# Which of the crystals of space group I-42m that contain oxygen has the lattice parameter c we want

I looked for a crystal with a lattice parameter c of 7.7783 Å, within 0.0200 Å, among 8 crystals of space group I-42m that contain oxygen, working through them one at a time with PBEsol+U in SIESTA 5.4.2. The mean atomic mass was known beforehand for all candidates, and I have listed it in the table below.

<table>
<tr><th>candidate</th><th>mean atomic mass (u)</th></tr>
<tr><td>Rb3TaO8</td><td>47</td></tr>
<tr><td>Rb3VO8</td><td>36</td></tr>
<tr><td>KLaTi2O6</td><td>37</td></tr>
<tr><td>TiAl2PbO6</td><td>41</td></tr>
<tr><td>CaTiAl2O6</td><td>24</td></tr>
<tr><td>SrTiAl2O6</td><td>29</td></tr>
<tr><td>Zr2HfTiO8</td><td>45</td></tr>
<tr><td>BaTiAl2O6</td><td>34</td></tr>
</table>

Among crystals of space group I-42m that contain oxygen, a higher mean atomic mass has mostly gone with a larger lattice parameter c in earlier results, which helped decide which candidate to try. I started with BaTiAl2O6, whose lattice parameter c came out at 7.4411 Å. Since the result was below the target, I moved to KLaTi2O6, with a higher mean atomic mass of 37 u, and got 7.8873 Å. A linear estimate from the last two results gives a mean atomic mass of roughly 36 u, so I took Rb3VO8, the nearest of those left at 36 u, and got 7.7817 Å. This is therefore the crystal the search was meant to find, reached after three runs.